Screening crystals of space group P4/mmm by transverse speed of sound

Among 12 crystals of space group P4/mmm, we look for one with a transverse speed of sound of 4.3 km/s, to within 0.1 km/s. Candidates are calculated one after another with PET-OMat-S in UPET 0.3.1.

The following table lists the volume per atom of each candidate, known from earlier calculations.

| candidate | volume per atom (Å³) |
|---|---|
| NaHgCl2 | 25.974 |
| NiPt2Os | 14.173 |
| Na2BrCl | 25.378 |
| NaLaAsI | 31.700 |
| Al5Ni4Pt | 12.557 |
| MnAlCo2 | 11.527 |
| Rh2WMo | 14.851 |
| TaVC2 | 10.296 |
| TiNbC2 | 10.857 |
| Fe6PtGe | 12.465 |
| Mn6PtOsN2 | 11.526 |
| Fe2PtRu | 13.174 |

Within crystals of space group P4/mmm, earlier results show that candidates with a larger volume per atom mostly have a lower transverse speed of sound. The next candidate is chosen accordingly.

The search begins with NaLaAsI, which gives 2.1 km/s. Too low. Next is a crystal with a smaller volume per atom, namely Rh2WMo (14.851 Å³), which gives 3.2 km/s. Since the value is below the target, we move to a smaller volume per atom and take TaVC2, whose volume per atom is 10.296 Å³. The result is 4.3 km/s. The result is within the tolerance, so this is the crystal that was looked for.